Screening crystals of space group I-4 for a target formation energy

This entry follows a search through 9 crystals of space group I-4 for a formation energy of -2.791 eV/atom, within 0.100 eV/atom. Each candidate is calculated in turn with AM05, using SIESTA 5.4.2.

The mean atomic mass is already known for every candidate and is listed below.

<table>
<tr><th>candidate</th><th>mean atomic mass (u)</th></tr>
<tr><td>ZrHfTiSiSe8</td><td>81.5</td></tr>
<tr><td>Al2InAgTe4</td><td>98.4</td></tr>
<tr><td>ZrHfTiSiO8</td><td>39.5</td></tr>
<tr><td>AlGaAg2S4</td><td>55.1</td></tr>
<tr><td>Zr2SiGeO8</td><td>34.3</td></tr>
<tr><td>CaIn2Te4</td><td>111.4</td></tr>
<tr><td>ZnIn2Te4</td><td>115.1</td></tr>
<tr><td>ZrHfTiSiS8</td><td>50.2</td></tr>
<tr><td>MgIn2Te4</td><td>109.2</td></tr>
</table>

In earlier results for crystals of space group I-4, the ones with a higher mean atomic mass have mostly had a higher formation energy too. We use this to pick the next candidate. The search begins with Al2InAgTe4, at -0.185 eV/atom. Since that is too high, we pick Zr2SiGeO8, whose mean atomic mass is lower at 34.3 u. Its result is -2.831 eV/atom. This is the crystal the search was after, found after two runs.